## Search for the biaxial strain in the (0001) plane that gives TlPt2S3 (P-3m1) a target strain normal to the plane

At which biaxial strain in the (0001) plane does TlPt2S3 (P-3m1) have a strain normal to the plane of 2.5 %? A deviation of up to 0.2 % is accepted. The search uses PBE calculations run in VASP. Calculations can be performed at -1.5, -0.75, +0.75 and +1.5 % and at no other setting.

The first setting is +0.75 %. It yields −1.1 %.

Status: the value is too low. Known relation: a crystal that is stretched in a plane usually gets thinner across it. Next setting: −1.5 %. Result: 2.4 %. This matches the target of 2.5 % closely enough. The search ends.